### Looking for the right ionisation energy among films that contain aluminium

The search is for one of 12 films that contain aluminium with an ionisation energy of 8.119 eV, give or take 0.200 eV. Each candidate is calculated in turn with PBE0@PBE in GPAW. The atomic positions and cell shapes come from an earlier relaxation with PBEsol.

The band gap of every candidate is known from previous calculations. Here they are:

| candidate | crystal structure | film | band gap (eV) |
|---|---|---|---|
| Li3Al2GaO6(100) | C2/m | 4.3 Å | 4.66 |
| AlInO3(100) | C2/m | 12.6 Å | 4.84 |
| CaLiAlF6(11-20) | P312 | 5.0 Å | 9.13 |
| Al2AsP(11-20) | R3m | 11.8 Å | 2.39 |
| AlP(10-10) | wurtzite | 6.7 Å | 3.23 |
| Al4N3F3(100) | C2 | 4.1 Å | 2.41 |
| AlGa2N3(11-20) | P3m1 | 7.9 Å | 3.71 |
| AlTlAsP(11-20) | P3m1 | 6.2 Å | 2.02 |
| AlNO4(100) | P2_1 | 3.9 Å | 7.93 |
| AlIn4SbP4(100) | I-4 | 18.7 Å | 2.23 |
| Al3In2N5(001) | – | 10 Å, In at the surface | 1.88 |
| AlGaIn3As5(010) | Cm | 8.4 Å | 2.25 |

Previous results give us a rule of thumb for films that contain aluminium. When their band gap is larger, their ionisation energy is mostly higher too, and this guides the choice.

1. We start with AlIn4SbP4(100), which comes out at 5.252 eV.
2. That falls short of the target, which points to a larger band gap. The choice is Li3Al2GaO6(100), with a band gap of 4.66 eV, and it comes out at 6.240 eV.
3. The result is below the target, so we turn to a crystal with a larger band gap, namely AlNO4(100) (7.93 eV), which gives 9.781 eV.
4. That is too high, so the next pick has a smaller band gap: AlInO3(100), at 4.84 eV. It gives 8.223 eV.

So this is the crystal we set out to find, and it took four runs to get there.